The task is to find, among 16 crystals of three elements, a crystal whose mean nearest-neighbour distance is 2.309 Å within 0.040 Å. Calculations with PBEsol in the unnamed code treat one candidate after another.

Below, the mean atomic mass is listed for each candidate. These values are already known.

\begin{tabular}{lrr}
\hline
candidate & structure & mean atomic mass (u) \\
\hline
CrBO3 & R-3c & 22.16 \\
Zr2SiGe & Pmn2\_1 & 70.79 \\
ZrNi2Sb & P6\_3/mmc & 82.59 \\
SrHf3O6 & P4/mmm & 71.91 \\
VSbO4 & I-4m2 & 39.45 \\
NbCu3S4 & I-42m & 51.47 \\
TiSi3O8 & I-42d & 21.68 \\
MgCuO2 & R-3m & 29.96 \\
GaBiO3 & C2/m & 65.34 \\
Ta2GaC & P6\_3/mmc & 110.91 \\
Y3Al2N5 & Immm & 39.07 \\
ZnCdSe2 & P3m1 & 83.93 \\
Al4GaSb5 & R3m & 78.65 \\
MgHg7O8 & P3m1 & 97.28 \\
ZrRuSi & P-62m & 73.46 \\
Li2CuO2 & Immm & 21.88 \\
\hline
\end{tabular}

Earlier results for crystals of three elements show that those with a higher mean atomic mass mostly have a larger mean nearest-neighbour distance. This guides the choice among the candidates.

Starting with NbCu3S4, we obtain a mean nearest-neighbour distance of 2.268 Å.

The result is below the target. We turn to GaBiO3, whose mean atomic mass is higher at 65.34 u, and obtain 1.938 Å.

Against the rule of thumb, GaBiO3 lies further from the target. Other factors than the mean atomic mass play a part, and we go on. To raise the result, we choose MgHg7O8, whose mean atomic mass of 97.28 u is higher. The calculation gives 2.132 Å.

Since the value falls short of the target, Ta2GaC follows, with a higher mean atomic mass of 110.91 u. It yields 2.322 Å.

With a value this close to the target of 2.309 Å, this crystal is the answer, found after four runs.